### Finding a target formation energy among crystals that contain sulfur

The goal is a formation energy of -0.693 eV/atom, within 0.050 eV/atom. The candidates are 10 crystals that contain sulfur. We calculate them one after the other with WC, using SIESTA 5.4.2. We already know the mean atomic mass of all candidates. The table gives it.

```
candidate  structure  mean atomic mass (u)
Cu2AuAsS4      P-42m                    66
Zr2HfTiS8       C222                    55
W2MoS9          Cmmm                    63
Pb3Te2S        P-3m1                   151
ZrTiS4          Cmmm                    45
Zn8Se3S5        P3m1                    58
CuInS2         P-4m2                    61
Zn3CdSeS3        R3m                    60
ZrHfTi2S8         P2                    52
MgZn2Se2S       P3m1                    58
```

For crystals that contain sulfur, earlier results show that a higher mean atomic mass mostly goes with a higher formation energy. We use this to pick the next candidate. The first candidate is ZrTiS4. The calculation gives -1.492 eV/atom. The result is too low. Next comes a crystal with a higher mean atomic mass. We take Cu2AuAsS4 (66 u) and get -0.062 eV/atom. The value is above the target. So the next crystal should have a lower mean atomic mass. ZrHfTi2S8 has 52 u, and it gives -1.463 eV/atom. A straight line through the last two results puts the target at a mean atomic mass of about 60 u. Of the crystals left, Zn3CdSeS3 comes nearest, with 60 u. It gives -0.771 eV/atom. From the last two points, a straight line suggests a mean atomic mass near 61 u. We take CuInS2, which has 61 u. The result is -0.523 eV/atom. Result of the search: none. The wanted crystal should have a mean atomic mass above 60 u and below 61 u. This follows from the search rule and the results so far. But no candidate we have not yet tried is in that range. The closest we got was -0.771 eV/atom, for Zn3CdSeS3.